We look for the pressure that brings the lattice parameter b of HfO2 (P2_1/c) to 5.1480 Å, with a tolerance of 0.0004 Å. The calculations use PBEsol as implemented in VASP. The choice is restricted to the settings 0, 3, 6 and 12 GPa, since runs are possible at these values only.

At 0 GPa, the starting point, the result is 5.1567 Å. It is well established that pressure usually shortens the lattice parameters. With the current value too high, the sensible next choice is 3 GPa, and it yields 5.1541 Å. A linear estimate from the last two results puts the target near 10.0 GPa. We therefore run at 12 GPa, the closest available setting, and obtain 5.1483 Å. This meets the tolerance, and the search ends here, having taken three runs in total.

The runs discussed so far are gathered below, listed in the sequence in which they were done.

| pressure (GPa) | b (Å) |
|---|---|
| 0 | 5.1567 |
| 3 | 5.1541 |
| 12 | 5.1483 |